## Which of the crystals of two elements has the wanted minimum direct gap

Among 12 crystals of two elements, we looked for one with a minimum direct gap of 0.657 eV, allowing 0.070 eV, and evaluated the candidates one by one with LAK in VASP. The geometries used here come from earlier relaxations with PBE+D3(BJ).

The mean atomic mass, already known for every candidate, is listed below.

| candidate | structure | mean atomic mass (u) |
|---|---|---|
| Sb2Te3 | Pnma | 125.26 |
| Al2Se3 | P-3m1 | 58.18 |
| InS | R3m | 73.44 |
| Bi2S3 | R-3m | 102.83 |
| CdCl2 | R-3m | 61.10 |
| HfSe2 | CdI2 type | 112.14 |
| Sb2Se3 | Pnma | 96.09 |
| MoS2 | R3m | 53.36 |
| InTe | R3m | 121.21 |
| V2O5 | Cmcm | 25.98 |
| SnS2 | Fd-3m | 60.94 |
| ZrS2 | P6_3mc | 51.78 |

The choice is guided by earlier results for crystals of two elements, in which a higher mean atomic mass mostly came with a smaller minimum direct gap.

The search began with Bi2S3, with a result of 1.151 eV.

The value is above the target, and the next candidate therefore has a higher mean atomic mass. For InTe, with 121.21 u, the result is 0.851 eV.

The result exceeds the target, so the next choice was Sb2Te3, with its higher mean atomic mass of 125.26 u. It gives 0.690 eV.

The result falls within the tolerance, so this is the crystal the search was looking for.